Out of 11 crystals that contain oxygen, one with a Debye temperature of 555.8 K is sought, within 10.0 K. Each candidate is calculated in turn with MACE-MPA-0 in MACE. For each candidate, the mean atomic mass is already available:

| candidate | structure | mean atomic mass (u) |
|---|---|---|
| Li2Ta3MnO8 | R3m | 52.8 |
| AlIn3Cd2O8 | R-3m | 51.7 |
| Li2TaAsO6 | R3 | 36.6 |
| Li4GeSn3N4O4 | P1 | 36.0 |
| TiVO4 | Pmmm | 27.1 |
| Hf2NbO6 | P-3m1 | 60.7 |
| CaO | rock salt | 28.0 |
| Ba4Zr2HfTiO12 | I4/mmm | 57.5 |
| La2TiFeO6 | Amm2 | 47.8 |
| CaIrSO2 | P4/mmm | 59.3 |
| K2TaRuO6 | Fm-3m | 45.6 |

For crystals that contain oxygen, earlier results show that the Debye temperature is mostly lower where the mean atomic mass is higher. This helps in choosing which candidate to try. The first candidate is CaO. Its Debye temperature comes out as 652.0 K. Too high. The search moves to a higher mean atomic mass and takes Li2TaAsO6 (36.6 u). Its result is 649.0 K. The value lies above the target, so the next candidate needs a higher mean atomic mass. K2TaRuO6, with 45.6 u, gives 538.1 K. The search ends without a match. Based on the results so far and the rule that guided the search, the wanted crystal should have a mean atomic mass between 36.6 u and 45.6 u. None of the untried candidates falls in that range. The closest result was that of K2TaRuO6, at 538.1 K.